Which of 9 crystals that contain lead has a band gap of 0.6 eV, within 0.1 eV? Candidates are calculated one by one with PBEsol in GPAW 26.7.0. For each candidate, formation energy is already known from earlier calculations:

| candidate | formation energy (eV/atom) |
|---|---|
| ZnPb2Se3 (P3m1) | -0.3867 |
| NaInPtPb (F-43m) | -0.2010 |
| HfSi2PbO8 (Imm2) | -2.2924 |
| CuPbS2 (P4/mmm) | -0.1019 |
| Cs2GePbI4Br2 (I4/mmm) | -1.1859 |
| Pb2TeSe5 (C2/c) | -0.1505 |
| Cs2SnPbBr4Cl2 (I4/mmm) | -1.4344 |
| GePb7 (P-43m) | 0.2970 |
| BaPbO3 (cubic perovskite) | -1.7604 |

Among crystals that contain lead, earlier results link a higher formation energy to a smaller band gap in most cases. The search uses this to pick the next candidate. CuPbS2 is run first and gives 0.0 eV. Result too low. Next candidate Cs2GePbI4Br2, formation energy -1.1859 eV/atom, lower than before. Result 0.7 eV. Target met. This crystal ends the search after two runs.